### Which of the films with (110) faces that contain oxygen reaches the wanted ionisation energy

Which of 12 films with (110) faces that contain oxygen has an ionisation energy of 5.23 eV, within 0.20 eV? The ionisation energy is calculated with r2SCAN in VASP, one candidate at a time. The crystal structures were relaxed beforehand with LDA.

The band gap of each candidate is known from earlier calculations:

```
candidate       crystal structure                     film  band gap (eV)
HfO2(110)                  rutile                   10.1 Å          3.336
Si2N2O(110)                     –   14 Å, N at the surface          4.330
CaO(110)                rock salt                   13.3 Å          2.687
SrO(110)                rock salt                    7.2 Å          2.303
MgZnO2(110)                P4/mmm                   12.6 Å          2.010
TiO2(110)                P4_2/mnm                    9.7 Å          1.787
NbBO4(110)               I4_1/amd                    8.7 Å          3.206
SiO2(110)                  C222_1                    4.3 Å          6.400
CsKO(110)            half-Heusler                   11.7 Å          1.408
ZrHfO4(110)                I4_1/a                    5.3 Å          3.330
CdO(110)              zinc blende                    3.5 Å          1.234
Si6SbN5O3(110)                  –  14 Å, Sb at the surface          0.839
```

The search relies on a trend seen in earlier results for films with (110) faces that contain oxygen. Those with a larger band gap mostly have a higher ionisation energy.

The search starts with Si2N2O(110), which gives 6.94 eV. Too high. The search moves to a smaller band gap and takes NbBO4(110) (3.206 eV). Its result is 8.21 eV. The value for NbBO4(110) moved the wrong way. The rule of thumb based on the band gap is only a guide, and the search continues. Since the value is too high, Si6SbN5O3(110) is chosen next for its smaller band gap, 0.839 eV. It gives 5.17 eV. This crystal meets the target, which ends the search after three runs.